# Matching a wanted band gap within crystals that contain cadmium

Among 13 crystals that contain cadmium, find one with a band gap of 1.9 eV (tolerance 0.1 eV). Calculations: PBE+D3(BJ) in the unnamed plane-wave code, one candidate per run.

Each candidate's formation energy, from earlier calculations:

```
candidate            formation energy (eV/atom)
Cd2AsI (P3m1)                            −0.276
CdBiClO2 (P2_1/m)                        −1.263
In2CdGeO4 (P-3m1)                        −0.896
ZnCdCl4 (C2/m)                           −1.192
CdSiN2 (P-6m2)                            0.980
CaCdCu2Sn4O8 (I4mm)                      −1.234
ZrCdBr2O2 (P4mm)                         −1.958
CdPbI4 (P3m1)                            −0.894
CdHgH3F (Amm2)                           −0.181
CdBi2 (I4/mmm)                            0.095
In2CdSiO4 (P-3m1)                        −1.106
CdHgCl4 (C2/m)                           −0.949
Cd2Bi2BrClO4 (Pm)                        −1.238
```

Earlier results for crystals that contain cadmium show that a higher formation energy mostly goes with a smaller band gap, which guides the choice here.

1. Starting with CdBi2: 0.0 eV.
2. Fell short. Next, CdHgCl4, whose formation energy is lower at −0.949 eV/atom, gives 2.3 eV.
3. By a linear estimate the target needs a formation energy of about −0.767 eV/atom. I ran CdPbI4 (−0.894 eV/atom), the nearest remaining, and got 1.9 eV.

That is the one, so no further candidates need to be checked.